# A search over films with (11-20) faces for a given electron affinity

Using PBEsol in VASP 6.6.1, the electron affinity of 13 films with (11-20) faces is calculated one at a time until one comes to 1.5 eV, within 0.1 eV.

For reference, these are the band gaps of the candidates, known from earlier calculations:

| candidate | crystal structure | film | band gap (eV) |
|---|---|---|---|
| MgZn2S3(11-20) | R3m | 5.8 Å | 2.88 |
| MgO(11-20) | wurtzite | 9.9 Å | 3.12 |
| ZnAlSbTe(11-20) | R3m | 6.5 Å | 0.46 |
| NaYSO(11-20) | P3m1 | 6.4 Å | 2.59 |
| Mg2ZnCdS4(11-20) | R-3m | 9.2 Å | 0.76 |
| GeSnPbC(11-20) | R3m | 4.1 Å | 0.54 |
| Al2In3P5(11-20) | R3m | 8.1 Å | 1.30 |
| ZrZnO3(11-20) | R3c | 7.9 Å | 3.20 |
| ScAlN2(11-20) | P3m1 | 6.7 Å | 2.27 |
| Cs2NaBr3(11-20) | P-3m1 | 4.7 Å | 4.13 |
| MgZnSeS(11-20) | R3m | 10.0 Å | 2.28 |
| SrIn2P2(11-20) | P6_3/mmc | 8.2 Å | 0.36 |
| AlGaSbAs(11-20) | P3m1 | 4.2 Å | 1.58 |

In earlier results for films with (11-20) faces, the ones with a larger band gap were mostly the ones whose electron affinity was smaller, and that guided the order of the search.

The first candidate was MgZn2S3(11-20), with an electron affinity of 3.3 eV. Since the result is above the target, I moved to a larger band gap and took Cs2NaBr3(11-20) (4.13 eV), which gave 1.5 eV. That matches the target of 1.5 eV within the tolerance, so this is the crystal I was looking for. It took two runs to find it.